Searching crystals of three elements for a target band gap

To find a crystal among 16 crystals of three elements with a band gap of 4.722 eV to within 0.200 eV, sequential r2SCAN calculations were carried out in VASP. Structural relaxation had been performed beforehand with LDA. Each candidate is listed below together with its known mean atomic mass.

```
candidate,mean atomic mass (u)
InAuSb2 (R3m),138.83
Si2CO6 (C2),18.24
V2CO (R-3m),32.47
MgSiP2 (Pna2_1),28.58
In4As3P (Pc),89.38
Fe2CO (R-3m),34.92
Fe3Ni3Pt2 (P4mm),91.72
YH3O3 (P6_3/m),19.99
ZnCdSe2 (R3m),83.93
YSc5N6 (P-3m1),33.14
GaNi6Si (P4/mmm),56.25
ZrSiO4 (Cmmm),30.55
SnSiO4 (Cmmm),35.13
Pt4Si3Ge (R3m),117.15
LiTaO3 (R-3c),47.18
Ta3VSe10 (Pm),98.82
```

Previous results on crystals of three elements showed the mean atomic mass and the band gap mostly moving in opposite directions, those with a higher mean atomic mass having a smaller band gap. This guided the search. The search started with Si2CO6 and obtained 7.192 eV. The value lay above the target, and the search moved to a higher mean atomic mass. The candidate GaNi6Si, with a mean atomic mass of 56.25 u, gave 0.000 eV. Drawing a straight line through the last two results gave an estimated mean atomic mass of about 31.29 u. The closest remaining candidate was ZrSiO4, with 30.55 u, which gave 2.006 eV. This result was too low, so a crystal with a lower mean atomic mass was taken next: YH3O3, with 19.99 u, gave 4.669 eV. The search among crystals ended here, as this candidate matched the target within the tolerance.